Finding the biaxial strain in the (10-10) plane for a target mean nearest-neighbour distance in CdS (wurtzite)

The goal is the biaxial strain in the (10-10) plane at which CdS (wurtzite) has a mean nearest-neighbour distance of 2.5207 Å, to within 0.0010 Å. Runs use PBEsol in SIESTA. Only the settings -2, -1, 0, +1 and +2 % are available for runs.

A first run at 0 % yields 2.5281 Å. The value so far is too high. Since stretching a crystal usually moves its atoms apart, the next setting is -2 %, which gives 2.5143 Å. From a linear estimate the target lies at about -1.1 %. Running at the nearest setting, -1 %, yields 2.5211 Å. The result lies within the tolerance, and the search ends after three runs.